The biaxial strain in the (0001) plane required for a target minimum direct gap of Mg4TeSeS2 (P3m1)

For Mg4TeSeS2 (P3m1), the biaxial strain in the (0001) plane is sought at which the minimum direct gap comes to 0.928 eV within 0.020 eV. The runs use PBE in Quantum ESPRESSO 7.5. Calculations are available only at the following settings: -4.5, -3, -1.5 and 0 %.

The first run, at 0 %, gives 1.329 eV. Because the first setting lay at the limit of the range and the value came out too high, only one side is left to search. The run at −1.5 % gives 1.221 eV.

A straight line through the last two runs reaches the target at about −5.6 %. The nearest available setting, −4.5 %, gives 0.926 eV. This is within the tolerance, which ends the search after three runs.

The following table gives every run in order of execution.

| strain (%) | minimum direct gap (eV) |
|---|---|
| 0 | 1.329 |
| −1.5 | 1.221 |
| −4.5 | 0.926 |